We want to find which of 13 sulfur-doped crystals has a change in volume per atom of 3.4 %, within 0.2 %. We calculate the change in volume per atom for one candidate at a time with PET-OMat-S in UPET.

Earlier calculations supply the distance to the site's neighbours for all candidates, and I list them here.

```
candidate	crystal structure	defect	mean distance to neighbours (Å)
W2C	P-31m	S-doped, cell of 27 atoms	2.33
La3GaBr3	Pm-3m	S-doped, cell of 28 atoms	2.90
Be2SiGeP4	I-4	S-doped, cell of 32 atoms	2.29
PdTe2	CdI2 type	S-doped, cell of 54 atoms	2.51
Sc3AlGa2N6	Cm	S-doped, cell of 36 atoms	2.41
Zn5CdTe6	Cm	S-doped, cell of 24 atoms	2.46
Zn2PBr	R3m	S-doped, +1% biaxial strain in the (0001) plane, cell of 28 atoms	2.38
Sc2PCl3	P4/mmm	S-doped, cell of 24 atoms	2.67
CaTiGeO5	C2/c	S-doped, cell of 32 atoms	2.13
ZrTi2CN2	I4mm	S-doped, cell of 30 atoms	2.41
Al2SbAs	Cm	S-doped, cell of 24 atoms	2.56
K4ZnP2	R-3m	S-doped, cell of 28 atoms	2.21
MnNiP	P-62m	S-doped, cell of 27 atoms	2.44
```

Among sulfur-doped crystals, a larger distance to the site's neighbours mostly goes with a smaller change in volume per atom, according to earlier results. This guides which candidate I pick next.

The first candidate is S-doped Sc2PCl3, and its change in volume per atom is −0.4 %.

This is below the target, so we pick a crystal with a smaller distance to the site's neighbours next: S-doped W2C, with a distance to the site's neighbours of 2.33 Å. It gives 3.4 %.

The result falls within the tolerance, so this is the crystal the search is after.